Finding the biaxial strain in its plane that gives PtSn2Se2S4 (single layer) a target film height

The task is to find the biaxial strain in its plane that gives PtSn2Se2S4 (single layer) a film height of 2.92 Å, to within 0.01 Å. The runs use PET-MAD-S 1.6 in UPET 0.3.1. Calculations are available only at the following settings: -1.6, -0.8, 0, +0.8 and +1.6 %.

Starting at 0 %, the run gives 2.97 Å. Since the result is too high and one run cannot tell the direction, a second run follows at +0.8 %. It gives 2.94 Å.

The linear estimate from the last two runs is about +1.33 %. We take +1.6 %, the nearest setting available, and obtain 2.92 Å. The result is close enough to the target of 2.92 Å, and the search stops here.

Each run mentioned so far appears in the table below, listed in the order of calculation.

```
strain (%),height (Å)
0,2.97
0.8,2.94
1.6,2.92
```